## Which of the crystals of space group P3m1 has the wanted minimum direct gap

We look for a minimum direct gap of 0.88 eV, within 0.08 eV, among 11 crystals of space group P3m1. The candidates are calculated one after the other with LAK, run in VASP. A different method, r2SCAN, was used to relax the structures first.

The table below gives the mean atomic mass of each candidate, which is known in advance.

```
candidate   mean atomic mass (u)
Mg3Zn3SeS5                 42.36
Al2GaAs2P                  50.75
Mg3SiSe                    35.99
Zn2Cd4Se5S                 83.94
SiC                        20.05
CdS                        72.23
AlGaIn2N4                  47.80
AlInSbP                    73.63
MgHg2S3                    86.94
MgZn2O3                    33.84
Zn2CdHg3S6                 86.44
```

Among crystals of space group P3m1, a higher mean atomic mass has mostly gone with a smaller minimum direct gap in earlier results. This helps us decide which candidate to try. We begin with SiC. Its minimum direct gap comes out as 4.01 eV. The value is above the target. We therefore choose MgHg2S3, which has a higher mean atomic mass of 86.94 u, and obtain 0.84 eV. We are now within the tolerance, so this is the crystal the search was meant to find.